Among 9 crystals that contain bismuth, the aim is to find one with a mean nearest-neighbour distance of 3.4932 Å, within 0.0300 Å. The mean nearest-neighbour distance is calculated with LDA in GPAW, one candidate at a time.

The candidates and their known mean atomic masses are listed below.

\begin{tabular}{lr}
\hline
candidate & mean atomic mass (u) \\
\hline
Bi2Se3 (P-3m1) & 131.0 \\
SrBi3 (Cu3Au type) & 178.6 \\
KBi2 (cubic Laves) & 152.4 \\
AgBiS2 (R-3m) & 95.2 \\
Li2AgBi (Heusler) & 82.7 \\
TlBiTe2 (R-3m) & 167.1 \\
Al2BiSb (P-4m2) & 96.2 \\
LuIn2Bi2As (P-6m2) & 149.6 \\
Al2BiP (R-3m) & 73.5 \\
\hline
\end{tabular}

The choice among candidates rests on a trend seen earlier for crystals that contain bismuth. There, a larger mean nearest-neighbour distance mostly accompanies a higher mean atomic mass.

First, Al2BiP is examined. Its mean nearest-neighbour distance is 2.6269 Å.

Since the result is too low, a candidate with a higher mean atomic mass is chosen. SrBi3 has a mean atomic mass of 178.6 u and gives 3.4892 Å.

It meets the target of 3.4932 Å within the tolerance. The search ends after two runs.